Calculations with PBEsol in VASP are used to determine the pressure at which KScTi2O6 (I-42m) attains a density of 4.236 g/cm³, to within 0.010 g/cm³. It should be kept in mind that the available settings are restricted to 0, 3, 6 and 12 GPa, and no calculation can be performed between or beyond them.

We begin at 0 GPa, where the calculation gives 4.202 g/cm³. It is known that pressure raises the density. With the current value too low, this fixes the side on which the search must continue, and the run with 3 GPa returned 4.267 g/cm³. No available setting gives a result within the tolerance. The target 4.236 g/cm³ falls between the results for the neighbouring settings 0 GPa and 3 GPa, yet both remain too far from it. Of these, 3 GPa comes closest, at 4.267 g/cm³. Interpolating linearly between them, the target would be reached near 1.6 GPa.